## Matching a required elastic constant C12 across crystals that contain magnesium

We sought to identify which of 13 crystals that contain magnesium has an elastic constant C12 of 35.37 GPa, to within 4.00 GPa, by calculating the elastic constant C12 of one candidate at a time with MACE-MPA-0+D3(BJ) in MACE 0.3.16.

Values of formation energy for each candidate, taken from earlier calculations, are listed below.

| candidate | structure | formation energy (eV/atom) |
|---|---|---|
| Mg2AsCl | P3m1 | −1.0935 |
| Mg5Zn3Se8 | R3m | −0.9982 |
| Mg2TiGeO6 | R3 | −2.7582 |
| Mg3Zn4CdO8 | P3m1 | −1.9883 |
| Mg3Zn2Se5 | I4/mmm | −0.9805 |
| Mg3Zn2CdTe6 | P3m1 | −0.5745 |
| MgZnFeH6 | F-43m | −0.2371 |
| MgH2O2 | P-3m1 | −1.9501 |
| MgZnCd2Te4 | P3m1 | −0.4619 |
| Li2Mg2CO | R3m | −0.8082 |
| MgZn2CdO4 | R3m | −1.7532 |
| MgZnSi2O6 | R3 | −2.6754 |
| Mg2Zn4Te3Se3 | P3m1 | −0.6637 |

For crystals that contain magnesium, previous calculations indicate that those with a higher formation energy mostly have a lower elastic constant C12, and the next candidate was chosen on this basis.

For the first candidate, MgZn2CdO4, the calculation gave 87.15 GPa.

Since the value was too high, Mg2Zn4Te3Se3 was calculated next, its formation energy of −0.6637 eV/atom being higher. The result was 40.47 GPa.

Joining the last two results by a straight line gives a formation energy of approximately −0.5447 eV/atom for the target. The candidate nearest to this, Mg3Zn2CdTe6 (−0.5745 eV/atom), returned 35.08 GPa.

This crystal thus satisfies the target of 35.37 GPa and concludes the search.